## Tuning the uniaxial stress of Al3Ga2InP6 (Cm) by strain along [001] under uniaxial stress

The strain along [001] under uniaxial stress that brings the uniaxial stress of Al3Ga2InP6 (Cm) to 0.55 GPa ± 0.10 GPa is sought, using SevenNet-l3i5 in SevenNet 0.13.0. The available settings are limited to -1.6, -0.8, +0.8 and +1.6 %. No other values can be run.

Run 1 is at +1.6 %: 1.16 GPa. The current value is too high, and more stretching needs more tensile stress. The search therefore moves to +0.8 %. The result there is 0.57 GPa. With this result inside the tolerance, the search ends. It took two runs.